Here the question is which of 11 crystals of space group Amm2 has a mean nearest-neighbour distance of 2.393 Å, within 0.040 Å. To answer it, I calculate the mean nearest-neighbour distance with r2SCAN in VASP, one crystal at a time. For every candidate I already know the mean atomic mass, as the following table shows.

```
candidate,mean atomic mass (u)
Cu8SbAs3,71.24
Si15Ge,30.87
AlB3N4,14.43
BaSr3Zr2O8,50.76
SnPbSb2Cl2O4,70.43
Zr4Ta2NiGe2,103.42
LiPb,107.07
Ba2HfTiO6,59.70
BaSrTi2O6,41.67
La2AlSi,83.22
CaTiO3,27.19
```

Earlier results on crystals of space group Amm2 link a higher mean atomic mass to a larger mean nearest-neighbour distance in most cases, and I rely on that when picking candidates.

I start with La2AlSi, whose mean nearest-neighbour distance comes out as 2.891 Å.

The result lies above the target. Next I take BaSr3Zr2O8, with a lower mean atomic mass of 50.76 u, and obtain 2.193 Å.

A straight line through the last two results puts the target at a mean atomic mass of about 60.06 u. Of the crystals left, Ba2HfTiO6 comes nearest, with 59.70 u, and it gives 2.132 Å.

The result for Ba2HfTiO6 moved away from the target, against the rule of thumb, so the mean atomic mass is not all that counts. I carry on with the search. To bring the value up, I go to a crystal with a higher mean atomic mass: Cu8SbAs3 (71.24 u). It gives 2.488 Å.

If I draw a straight line through the last two results, the target falls at a mean atomic mass of about 68.16 u. The closest remaining candidate is SnPbSb2Cl2O4, at 70.43 u, and it yields 2.378 Å.

That matches the target of 2.393 Å, and I stop after five runs.